The question is which of 13 crystals that contain selenium reaches a mean nearest-neighbour distance of 2.50 Å, to within 0.02 Å. Each candidate is calculated in turn using PET-OMat-S in UPET.

Below, the table lists the mean atomic mass of each candidate, which is already known.

| candidate | structure | mean atomic mass (u) |
|---|---|---|
| Na2Li2SeS3 | P3m1 | 29.38 |
| Ni3Se4 | C2/m | 70.28 |
| ZnCdSnPb2Se5 | Cm | 110.58 |
| Ni2TeSe | P-6m2 | 80.99 |
| Mg5HgTeSe5 | P3m1 | 70.38 |
| Hg3TeSe2 | P-3m1 | 147.89 |
| MgHfCu2Se4 | P-3m1 | 80.72 |
| Mg2Hg2SeS3 | P3m1 | 78.12 |
| ZnCu2SiSe4 | I-4 | 67.06 |
| MoSeO2 | P4/mmm | 51.73 |
| LiGdSe2 | R-3m | 80.53 |
| Cd5Se2S3 | Cm | 81.62 |
| MgZn4SeS4 | R3m | 49.30 |

The choice was guided by earlier results for crystals that contain selenium, among which those with a higher mean atomic mass mostly also have a larger mean nearest-neighbour distance.

For the first candidate, ZnCdSnPb2Se5, the result is 2.76 Å.

This is too high, so a crystal with a lower mean atomic mass is next: LiGdSe2, whose mean atomic mass is 80.53 u. It gives 2.88 Å.

The result of LiGdSe2 goes against the rule of thumb and lies further from the target, so the mean atomic mass does not explain everything. The search continues. Since the value is too high, the next candidate is Na2Li2SeS3, with a lower mean atomic mass of 29.38 u. Its result is 2.51 Å.

This crystal is therefore the one the search was looking for.